The question is this. At what biaxial strain in the (001) plane does the maximum zone-centre phonon frequency without LO shift of TiO2 (P4_2/mnm) reach 751.60 cm⁻¹, within 1.00 cm⁻¹? We answer it with MACE-MPA-0 calculations in MACE 0.3.16. We can only run the calculations at -0.5, 0, +0.5 and +1 %.

Run one, at 0 %, returns 760.78 cm⁻¹.

That is too high. One run cannot show which way to go, so we try a second setting, at -0.5 %. It gives 770.32 cm⁻¹.

Fit a straight line to the last two points. It meets the target at about +0.48 %. So the next run is at +0.5 %, the nearest setting, and gives 751.32 cm⁻¹.

At +0.5 % the result, 751.32 cm⁻¹, is on target. We stop here, after three runs.